Selecting from crystals that contain silicon by longitudinal speed of sound

Sought is the one among 13 crystals that contain silicon whose longitudinal speed of sound equals 6.28 km/s within 0.10 km/s. Each candidate is calculated in turn with PET-OMat-S using UPET. Already available for all candidates is the mean atomic mass, listed here.

| candidate | structure | mean atomic mass (u) |
|---|---|---|
| TiMoSi | P3m1 | 57 |
| Co2Pt2SiGe3 | Pm | 94 |
| Ti3WSi2Ge2 | Pm | 66 |
| SiGe4 | R-3m | 64 |
| Ni3PtSi4 | Pm | 60 |
| Si12SnC3 | P3m1 | 31 |
| TiNbW2Si4 | Pmm2 | 78 |
| CrSi2 | P6_422 | 36 |
| ZrTa3Si3Ge | Pm | 99 |
| RuSi | CsCl type | 65 |
| SiSn3Pb2 | Cm | 133 |
| TaNbWSi6 | I4mm | 70 |
| VNi3Si3Ge | Pm | 48 |

Among crystals that contain silicon, a higher mean atomic mass has mostly gone with a lower longitudinal speed of sound in earlier results, and the search uses this as a guide. For CrSi2, the first candidate, the result is 8.70 km/s. For TiNbW2Si4, chosen for its higher mean atomic mass of 78 u after a result that was too high, the calculation gives 5.15 km/s. From a linear estimate through the last two results, the target lies near a mean atomic mass of 65 u. The closest remaining candidate is RuSi, at 65 u, which gives 6.92 km/s. The last two results, joined by a straight line, point to a mean atomic mass of about 70 u. Taking TaNbWSi6 (70 u), the closest remaining, gives 6.68 km/s. Search outcome: the results so far and the rule guiding the search indicate that the wanted crystal should have a mean atomic mass between 70 u and 78 u. None of the untried candidates falls in that range. The closest value found was that of TaNbWSi6, at 6.68 km/s, after four runs.